Searching among crystals that contain scandium for a crystal with a chosen entropy at 298 K

Which of 11 crystals that contain scandium has an entropy at 298 K of 39 J/(K·mol of atoms), to within 1 J/(K·mol of atoms)? The entropy at 298 K is calculated for one candidate after another with PBEsol in VASP 6.6.1.

Each candidate's mean nearest-neighbour distance, taken from earlier calculations, appears in the following table.

\begin{tabular}{lrr}
\hline
candidate & structure & mean nearest-neighbour distance (Å) \\
\hline
Y2ScAlN4 & R-3m & 2.257 \\
ScAl & CsCl type & 2.898 \\
ScNbO4 & P2/c & 1.940 \\
ScHfN2 & P4/mmm & 2.232 \\
Sc2GaN3 & P-3m1 & 2.185 \\
Sc3AlIr4 & Im-3m & 2.718 \\
Sc2InN3 & P-3m1 & 2.250 \\
Sc3AlC & Pm-3m & 2.421 \\
Sc4CuRu3 & Im-3m & 2.750 \\
Sc2AlIn5 & I4/mmm & 3.105 \\
ScIn2N3 & P-3m1 & 2.284 \\
\hline
\end{tabular}

Among crystals that contain scandium, a larger mean nearest-neighbour distance has mostly gone with a higher entropy at 298 K in earlier results, and the choice here follows this.

Starting with ScIn2N3, the calculation gives 21 J/(K·mol of atoms). Too low. Next is Sc2AlIn5, whose mean nearest-neighbour distance of 3.105 Å is larger, with a result of 39 J/(K·mol of atoms). With this result the crystal that was looked for has been found.